Using the unnamed code with PBEsol, candidates from 10 crystals that contain zinc are calculated one by one until one has an electron mean free path at 300 K of 18.58 nm within 1.00 nm. Known values of the Drude plasma energy, from earlier calculations, for each candidate:

| candidate | structure | Drude plasma energy (eV) |
|---|---|---|
| CaZn5 | P6/mmm | 6.19 |
| ZnNiCu2 | P4/mmm | 5.88 |
| LaZn5 | P6/mmm | 4.15 |
| ZnIn2 | fluorite | 8.63 |
| Zn2InN | R-3m | 5.18 |
| TiZn3 | Cu3Au type | 4.88 |
| Mg2Zn | antifluorite | 7.39 |
| ZnPd | P4/mmm | 7.27 |
| SrZn5 | P6/mmm | 5.99 |
| Li2ZnAl | F-43m | 7.14 |

For crystals that contain zinc, a higher Drude plasma energy has mostly gone with a longer electron mean free path at 300 K in earlier results. The choice is guided by that. With Zn2InN as the starting point, the result is 5.58 nm. That is too low, so a crystal with a higher Drude plasma energy is next: ZnPd, whose Drude plasma energy is 7.27 eV. It gives 31.67 nm. Drawing a straight line through the last two points suggests a Drude plasma energy of roughly 6.22 eV, so CaZn5 (6.19 eV) is next. It gives 10.72 nm. Since the result falls short of the target, Li2ZnAl follows, with a higher Drude plasma energy of 7.14 eV, and yields 18.32 nm. This crystal is the one sought, matching 18.58 nm. The search ends after four runs.